# Finding the share of Pd replaced by Zn that gives CdPd5As (P4/mmm) a chosen lattice parameter c

Our goal: tune the share of Pd replaced by Zn until the lattice parameter c of CdPd5As (P4/mmm) comes to 7.006 Å, to within 0.004 Å. Each run is a PET-MAD-S 1.6 calculation done in UPET. Keep in mind that runs are possible only at 0, 5, 10 and 20 %, and at no other setting.

The first run is at 20 %, and it gives 6.951 Å. Since the first run sat at one end of the range and its value was already too low, there is only one direction left to go. So we move to 10 %, which gives 6.978 Å. Closer, but not there yet. Going further, to 0 %, gives 7.026 Å. From the last two runs, a linear estimate says about 4.2 %. We go to 5 %, as close as we can get, and the result is 7.004 Å. This is close enough to 7.006 Å, and we can stop after four runs.